Using VASP 6.6.1 with PBEsol, we locate the strain along [001] under uniaxial stress at which TaNb2N3 (P2_1/m) reaches a density of 10.710 g/cm³ to within 0.006 g/cm³. The available settings are limited to -2, -1, 0, +1 and +2 %.

Our starting point is 0 %, with a result of 10.766 g/cm³. The current value is too high. Since stretching a crystal usually lowers its density, the next run uses +1 % and gives 10.738 g/cm³. From a straight line through the two most recent runs, the target lies at roughly +2.0 %. At +2 %, the closest available setting, we find 10.711 g/cm³. This lies within the tolerance of the target, and the search ends here.